Which of 15 crystals that contain potassium has a density of 4.51 g/cm³, within 0.20 g/cm³? The density is calculated for one candidate at a time with PBE in SIESTA 5.4.2. Known values of mean atomic mass for the candidates are listed in the following table.

```
candidate,structure,mean atomic mass (u)
K2Be2BiAs,P-6m2,63
RbKH2,R-3m,32
CsKHfF6,P3m1,52
KTaSe3,cubic perovskite,91
KTcO4,I4_1/a,33
KNa2ScF6,Fm-3m,24
K2MgHfO4,C2/m,43
KCoF3,P4/mmm,31
K3NaAu8,P3m1,143
K2AgSb,Cmcm,77
KYAg8,C2/m,99
KNiF3,P4/mmm,31
KSn2Br5,I4/mcm,85
K2HgO2,I4/mmm,62
K3SbS4,R3c,46
```

Previous calculations on crystals that contain potassium show that a higher density is mostly found together with a higher mean atomic mass. The next candidate is chosen with this in mind.

1. The first result, for KTcO4, is 3.16 g/cm³.
2. Since the value falls short of the target, the next candidate has a higher mean atomic mass. This is CsKHfF6 (52 u), which yields 4.56 g/cm³.

Since the value is sufficiently close to the target of 4.51 g/cm³, this is the crystal that was being looked for. The search required two runs.